### The band gap of crystals that contain niobium: a search for a target value

Out of 11 crystals that contain niobium, we look for a crystal whose band gap comes to 3.55 eV, allowing 0.20 eV. Its band gap is computed candidate by candidate with HSE06 in VASP 6.6.1. It should be kept in mind that the geometries come from a prior relaxation with PBE. The following table gives the known mean atomic mass of each candidate.

| candidate | mean atomic mass (u) |
|---|---|
| Ta2NbVO10 (Pm) | 47.6 |
| KNbO3 (Amm2) | 36.0 |
| Sc2TaNbO8 (Pmmm) | 41.0 |
| NbAlO4 (Cmmm) | 30.6 |
| Ba3CaNb2O9 (P-3m1) | 52.1 |
| NbV3O10 (Amm2) | 29.0 |
| TaNbCu2O6 (R3) | 49.7 |
| NaLiTaNbO6 (R3) | 40.0 |
| NbN (rock salt) | 53.5 |
| NbAlSi2O8 (I-4m2) | 25.3 |
| Nb2CrWN4 (P-3m1) | 59.7 |

In earlier results for crystals that contain niobium, a higher mean atomic mass has mostly been accompanied by a smaller band gap. We use this trend to decide which of the candidates to examine.

We start with Nb2CrWN4, for which the calculation gives 0.00 eV. Being below the target, the result points toward a lower mean atomic mass, so we calculate KNbO3 (36.0 u) and find 3.51 eV. This crystal is therefore the one the search was looking for.